Finding the strain along [100] under uniaxial stress that gives K2BiSbF12 (Cmmm) the wanted band gap

To find out at which strain along [100] under uniaxial stress the band gap of K2BiSbF12 (Cmmm) equals 3.256 eV within 0.007 eV, a series of PBEsol runs was made in GPAW. Keep in mind that results exist only at -1.5, 0, +1.5 and +3 %.

Starting at +1.5 %, we get 3.389 eV. This is too high. A single run can't tell us which way to move, so the next run is at -1.5 %, giving 3.259 eV. It is within the tolerance, so the search is done after two runs.